**HfNb2MoN4 (Cm): finding the strain along [001] under uniaxial stress that gives the wanted transverse strain**

The question here is which strain along [001] under uniaxial stress brings the transverse strain of HfNb2MoN4 (Cm) to 0.16 %, within 0.03 %. I ran PET-MAD-S 1.6 in UPET 0.3.1 to find it. The available runs cover -1.5, -0.75, +0.75 and +1.5 % and nothing in between.

The run at +0.75 % comes out at −0.14 %. At this point the value was too low, and it is known that a crystal that is stretched in one direction usually shrinks across it. Following that, I tried −1.5 %, which gave 0.34 %. The linear estimate from the last two points is −0.66 %. I take −0.75 % as the nearest available setting. It gives 0.17 %. That is within the tolerance, so I ended the search here after three runs.